Tuning the band gap of PbSe (rock salt) by isotropic strain

Calculations with PBE, done in the unnamed plane-wave code, are used to find the isotropic strain at which the band gap of PbSe (rock salt) comes to 0.51 eV, within a tolerance of 0.02 eV. For reference, the available settings are -3, -2.5, -2, -1.5, -1, 0, +0.5, +1, +2, +2.5 and +3 %, and no others.

We begin at 0 %, which gives 0.43 eV. That lies too low. To see how the value responds, a second run follows at +1 %, giving 0.52 eV. That is close enough to the target of 0.51 eV, and the search stops here.